Selecting from films that contain oxygen a crystal with a chosen electron affinity

Here the search runs over 13 films that contain oxygen. The aim is an electron affinity of 2.0 eV, within 0.2 eV, and each candidate is calculated separately with vdW-DF-cx in SIESTA. The following table gives, for each candidate, the mean nearest-neighbour distance obtained in earlier calculations.

| candidate | crystal structure | film | mean nearest-neighbour distance (Å) |
|---|---|---|---|
| ZrO2(010) | P2_1/c | 5.2 Å | 1.9874 |
| GeO2(100) | P4_32_12 | 5.0 Å | 1.7944 |
| TiO2(100) | C2/m | 17.6 Å | 1.8519 |
| Li2O(111) | antifluorite | 13.4 Å | 2.0341 |
| SiGeO4(010) | Cmmm | 9.3 Å | 1.8179 |
| InGaZnO4(11-20) | R3m | 4.9 Å | 1.9627 |
| Al2CuAgO4(11-20) | P-6m2 | 7.3 Å | 1.8760 |
| SnO2(001) | rutile | 4.8 Å | 2.0124 |
| ZnWO4(010) | P2/c | 11.6 Å | 1.8731 |
| Ta2O5(010) | Cmmm | 13.0 Å | 1.9319 |
| MgO(001) | rock salt | 12.6 Å | 2.1257 |
| ZnO(001) | rock salt | 6.4 Å | 2.1202 |
| InCuO2(11-20) | R3m | 7.0 Å | 1.9836 |

Earlier results for films that contain oxygen show that those with a larger mean nearest-neighbour distance mostly have a smaller electron affinity. This guides the choice of the next candidate. First we calculate SnO2(001), which gives 6.0 eV. Since the value is too high, the next candidate is MgO(001), with a larger mean nearest-neighbour distance of 2.1257 Å. Its result is 1.2 eV. A straight line through the last two points meets the target at a mean nearest-neighbour distance of about 2.1068 Å. The nearest candidate left, ZnO(001) with 2.1202 Å, gives 3.9 eV. At this point the search ends without a match. The results so far, together with the rule that guided the search, indicate that the crystal we want should have a mean nearest-neighbour distance between 2.1202 Å and 2.1257 Å. None of the untried candidates falls in that range. The closest result came from MgO(001), at 1.2 eV.